**Tuning the strain normal to the plane of PdBi (Cmc2_1) by biaxial strain in the (100) plane**

At what biaxial strain in the (100) plane does the strain normal to the plane of PdBi (Cmc2_1) reach 1.5 %, within 0.3 %? Calculations with SevenNet-l3i5 in SevenNet were used to find out. Calculations are available only at the following settings: -1.6, -0.8, +0.8 and +1.6 %.

The first run, at +1.6 %, gives -2.5 %. The value so far is too low. Since a crystal that is stretched in a plane usually gets thinner across it, the next setting to try is +0.8 %, which gives -1.3 %.

A straight-line estimate through the last two runs lands at about -1.07 %. Since -0.8 % is the nearest available setting, that was run next, giving 1.4 %. That meets the target within the tolerance, which ends the search after three runs.